The problem is to find the thickness of a film with (110) faces at which the ionisation energy of CdO (zinc blende) reaches 5.597 eV, within 0.004 eV. Calculations with PBE+D3 in SIESTA are used to answer it. The admissible settings for a run are 3.6, 7.3, 10.9 and 14.6 Å. No other values can be treated.

At 10.9 Å, the initial run gives 5.581 eV. The result lies below the target. To learn in which direction to move, we make a second run at 3.6 Å and obtain 5.638 eV. The runs at 3.6 Å and 10.9 Å bracket the target. A calculation at 7.3 Å, between these two, gives 5.595 eV. This agrees with the target within the tolerance, and the search concludes.